We want to find the pressure at which CuAuO2 (R-3m) has a Fermi velocity of 3.79 ×10⁵ m/s, give or take 0.01 ×10⁵ m/s. To get there we run r2SCAN calculations in VASP. The list of possible settings is short: 0, 2, 4, 6 and 8 GPa. Nothing outside that list can be run.

At 4 GPa, our first calculation comes out at 3.90 ×10⁵ m/s. That is too high, and from one run we can't tell which way to go. So we try 0 GPa as well, which gives 3.79 ×10⁵ m/s. That is within the tolerance of the target, so the search ends here.